Finding the strain along [010] under uniaxial stress that gives Mg3Zn3Al4N8 (C2) its target band gap

This memo tracks a search: for Mg3Zn3Al4N8 (C2), what strain along [010] under uniaxial stress brings the band gap to 3.334 eV within 0.010 eV? Each run uses GLLB-SC in GPAW 26.7.0. Before these calculations, the structures were relaxed with a different method, r2SCAN. We can run the calculations at -3, -1.5, 0, +1.5 and +3 % and at no other settings.

The first run, at -1.5 %, gives 3.421 eV. Too high so far. One run is not enough to know which way to go, so a second one at -3 % follows, giving 3.468 eV. A linear estimate from the last two points puts the target near +1.3 %, so we run the closest setting, +1.5 %, and get 3.309 eV. With the target somewhere between -1.5 % and +1.5 %, we pick 0 % from that range. It comes out at 3.366 eV. Bottom line: no available setting meets the tolerance. The results for neighbours 0 % and +1.5 % sit on either side of 3.334 eV. The nearer one is +1.5 %, at 3.309 eV, and a straight-line fit between the two reaches the target at about +0.8 %.